### Finding the biaxial strain in the (001) plane that gives TiSiO4 (Cmmm) a chosen strain normal to the plane

The task is to find the biaxial strain in the (001) plane at which TiSiO4 (Cmmm) has a strain normal to the plane of -0.9 %. A deviation of 0.1 % is allowed. Each run uses vdW-DF-cx in SIESTA. The calculations can be done only at -1.5, -0.75, +0.75 and +1.5 %.

The first run is at -1.5 %. It gives 0.9 %. The last result was too high. The next step follows from the fact that a crystal that is stretched in a plane usually gets thinner across it. We therefore try +0.75 %. The run gives -0.4 %. A straight line through the last two runs reaches the target at about +1.62 %. The nearest available setting is +1.5 %. It gives -0.8 %. This value is close enough to the target. No further runs are needed.

The next table collects the runs described so far. They are listed in the order they were made.

| strain (%) | normal strain (%) |
|---|---|
| -1.5 | 0.9 |
| 0.75 | -0.4 |
| 1.5 | -0.8 |